**The change in volume per atom of GeN2 (Pa-3) as a function of pressure**

At which pressure does the change in volume per atom of GeN2 (Pa-3) reach -6.494 %, within 0.300 %? This is answered by calculations with SevenNet-l3i5 in SevenNet 0.13.0. Calculations are available only at the following settings: 5, 10, 15 and 20 GPa.

A first calculation at 5 GPa gives -2.180 %. An extreme setting was used first, and the value it produced is above the target. Because no setting lies further out, the search proceeds inward to 10 GPa, which gives -4.025 %. A straight line through the last two points puts the target near 16.7 GPa. We run at 15 GPa, the nearest available setting, and obtain -5.632 %. The last two results, joined by a straight line, meet the target at about 17.7 GPa. At 20 GPa, the available setting closest to this, the result is -7.075 %. The target of -6.494 % falls between the results of two adjacent settings, 15 GPa and 20 GPa. Both miss the tolerance. The nearer result belongs to 20 GPa and is -7.075 %. On a straight line between the two results, the target is reached at about 18.0 GPa.

The table below lists all runs described above, in the order in which they were made.

| pressure (GPa) | change in volume (%) |
|---|---|
| 5 | -2.180 |
| 10 | -4.025 |
| 15 | -5.632 |
| 20 | -7.075 |